We looked for the pressure at which the band gap of PbS (rock salt) comes to 0.40 eV, allowing a tolerance of 0.02 eV. Each run used PBE in the unnamed plane-wave code. Calculations are available only at the following settings: -2, -1, 0, 0.3, 0.7, 1.5, 3 and 5 GPa.

The search begins at 0 GPa, which gives 0.49 eV.

The value is above the target. With only one point the direction is not yet known, so we tried 0.3 GPa next and got 0.47 eV.

A straight-line estimate through the last two runs lands at about 1.35 GPa. Since 1.5 GPa is the nearest available setting, that was run next, giving 0.40 eV.

That meets the target within the tolerance, which ends the search after three runs.

All runs mentioned so far are collected in the following table, in the order they were carried out.

| pressure (GPa) | band gap (eV) |
|---|---|
| 0 | 0.49 |
| 0.3 | 0.47 |
| 1.5 | 0.40 |